The task is to find the share of Sb replaced by As at which GaAlSb2 (P-4m2) has a lattice parameter c of 5.67 Å, within 0.02 Å. The runs use PET-OMAD-S in UPET. Only the following settings are available: 0, 25, 50, 75 and 100 %.

Starting at 75 %, the result is 5.78 Å.

Since the value is too high and a single run gives no direction, a second run follows at 100 %, with 5.67 Å.

That result is close enough to the target of 5.67 Å, and the search stops after two runs.